I search for the pressure that brings the change in volume per atom of WGeO5 (I4mm) to −3.098 % ± 0.200 %, calculating with PBEsol in VASP 6.6.1. I can run calculations only at the following settings: 1.5, 3, 4.5 and 6 GPa.

Starting at 1.5 GPa, I get −1.088 %. My first run used the setting at one end of the range, and its result came out too high. That leaves only settings on one side, so I ran 3 GPa next, which gives −2.137 %.

The linear estimate from the last two runs is about 4.4 GPa. I run the closest setting, 4.5 GPa, and get −3.152 %. That is within the tolerance, so the search ends here.